The question was which of these 12 crystals of space group P-3m1 reaches an elastic constant C11 of 103.2 GPa, give or take 6.0 GPa. I worked through them one by one with PBEsol in VASP. I already had the mean nearest-neighbour distance of every candidate from previous calculations, listed below.

```
candidate   mean nearest-neighbour distance (Å)
Na2AgI3                                   3.098
Y2S3                                      2.700
Pb6SeS5                                   2.960
Ti3Al2Mo                                  2.674
Ti3MoGe2                                  2.598
AlIn2SbP2                                 2.697
MnFeTe2                                   2.617
Sr3SeO2                                   2.695
Mg3Sb2                                    2.877
SrGa2H2                                   1.864
NaLi2LaSb2                                2.907
AlCu2Ag                                   2.587
```

Among crystals of space group P-3m1, a larger mean nearest-neighbour distance has mostly gone with a lower elastic constant C11 in earlier results. I let that steer which candidate to try.

I began with Na2AgI3 and found an elastic constant C11 of 36.1 GPa.

That was too low. I tried Y2S3 next, with a mean nearest-neighbour distance of 2.700 Å, which is smaller, and found 100.2 GPa.

So this one fits, and I did not need to look further.